**Finding the share of Nb replaced by Zn that sets the lattice parameter c of NbN (WC type)**

This search finds the share of Nb replaced by Zn for which the lattice parameter c of NbN (WC type) equals 2.7843 Å within 0.0030 Å. Calculations: LDA, the unnamed code. Calculations exist for 0, 5.56, 12.5 and 25 % and for no other settings.

Starting at 12.5 % yields 2.8122 Å. The result is above the target. A single run cannot tell the direction, so the next one is at 25 %. It gives 2.7833 Å. That matches 2.7843 Å within the tolerance, and the search is done.